This section determines the strain along [010] under uniaxial stress at which Ta3SbO10 (Pm) attains a minimum direct gap of 1.698 eV, with a tolerance of 0.020 eV. All runs use PBE in VASP. Only the settings 0, +0.75, +1.5 and +2.25 % can be computed.

Starting at +2.25 %, we obtain 1.289 eV. With the first run at the edge of the range and its value too low, one side of the range is closed. The next run is at +1.5 %. Its value is 1.418 eV.

A straight line through the last two runs reaches the target at about −0.13 %. The nearest available setting is 0 %, and it gives 1.692 eV. This meets the target of 1.698 eV within the tolerance. The search stops after three runs.